**Share of Se replaced by S required for a target volume per atom in MgSe (NiAs type)**

The question here is at which share of Se replaced by S the volume per atom of MgSe (NiAs type) reaches 17.45 Å³, within 0.10 Å³. Calculations with PET-OMAD-S in UPET are used to answer it. Runs are possible at 0, 16.7, 66.7, 83.3 and 100 % and at no other setting.

We start at 66.7 %, which gives 18.43 Å³.

This is too high, and one run alone does not show which way to go, so a second run is made at 16.7 %. It gives 19.85 Å³.

The value moved away from the target, so the search continues on the other side, at 100 %. It gives 17.50 Å³.

That is within the accepted range of the target, so the search finishes here.